The search covers 11 crystals that contain gallium. The target is a formation energy of −2.6420 eV/atom with a tolerance of 0.0600 eV/atom, and each candidate is calculated singly with r2SCAN in VASP 6.6.1.

For each candidate, earlier calculations provide the volume per atom. They are summarised below.

<table>
<tr><th>candidate</th><th>structure</th><th>volume per atom (Å³)</th></tr>
<tr><td>GaIn5Sb6</td><td>C2/m</td><td>27.5</td></tr>
<tr><td>Ga4BiSb3</td><td>P-43m</td><td>29.6</td></tr>
<tr><td>CsGaCl3</td><td>cubic perovskite</td><td>27.2</td></tr>
<tr><td>GaCuSe2</td><td>R-3m</td><td>22.7</td></tr>
<tr><td>NbGaPt</td><td>half-Heusler</td><td>18.2</td></tr>
<tr><td>LuGaO3</td><td>cubic perovskite</td><td>10.8</td></tr>
<tr><td>Ga5As4N</td><td>Imm2</td><td>20.1</td></tr>
<tr><td>Al4GaAsP4</td><td>R3m</td><td>20.9</td></tr>
<tr><td>Ga2BP3</td><td>I-4m2</td><td>17.1</td></tr>
<tr><td>AlGa5In2As8</td><td>Cm</td><td>24.1</td></tr>
<tr><td>Al3GaOs2</td><td>C2</td><td>13.9</td></tr>
</table>

Among crystals that contain gallium, the volume per atom and the formation energy mostly rise together, according to earlier results. The search uses this relation. The first candidate is AlGa5In2As8. Its formation energy comes out as −0.4443 eV/atom. The target lies below this value. The next crystal should have a smaller volume per atom, and LuGaO3, at 10.8 Å³, is chosen. Its result is −2.6327 eV/atom. With this result the sought crystal is found. The search is complete.